This search looks among 10 crystals of space group I4/mmm for one whose density of states near the Fermi level equals 0.450 states/eV per atom, within 0.020 states/eV per atom. Candidates are calculated one after the other with HSE12s in the unnamed plane-wave code. The search is guided by the mean atomic mass, which is known for each candidate and listed here.

```
candidate   mean atomic mass (u)
NiAgSn                     95.09
InNiSn                     97.41
Al4Co2RhRu                 53.72
Al4Co2AgRu                 54.34
TaNbGe                    115.50
TaVGe                     101.51
WSi2                       80.00
HfTaGe                    144.02
MoSi2                      50.71
NiAuSn                    124.79
```

In earlier results for crystals of space group I4/mmm, the density of states near the Fermi level mostly rises with the mean atomic mass, so that a higher mean atomic mass goes with a higher density of states near the Fermi level. The candidates are chosen accordingly.

1. The search begins with MoSi2, which gives 0.050 states/eV per atom.
2. The last result falls short of the target, so TaNbGe is calculated next, with a higher mean atomic mass of 115.50 u. It gives 0.441 states/eV per atom.

This value matches 0.450 states/eV per atom within the tolerance, so this crystal is the one that was looked for.